## Finding the pressure at which AlGa3P4 (Amm2) reaches a given density

In this exercise we look for the pressure at which AlGa3P4 (Amm2) has a density of 3.68 g/cm³, within 0.01 g/cm³. The calculations are done with SevenNet-l3i5 in SevenNet 0.13.0. In this exercise the calculations can be carried out only at the settings 0, 1.5, 3, 4.5 and 6 GPa, so the answer must be chosen from among these values.

At 0 GPa, the starting point, the result is 3.59 g/cm³. At this stage the value is too low. It is known that pressure raises the density, and so the setting 1.5 GPa should bring the value closer to the target. The run gives 3.66 g/cm³. We are closer but not yet there, so we continue in the same direction to 3 GPa, where we find 3.72 g/cm³. The target of 3.68 g/cm³ falls between the results for 1.5 GPa and 3 GPa, two neighbouring settings, and neither of these results lies within the tolerance. The nearer is 1.5 GPa, at 3.66 g/cm³. If the result changed linearly between the two settings, the target would be reached at about 2.0 GPa.

All of the runs described above appear in the following table, kept in their original order.

```
pressure (GPa)	density (g/cm³)
0	3.59
1.5	3.66
3	3.72
```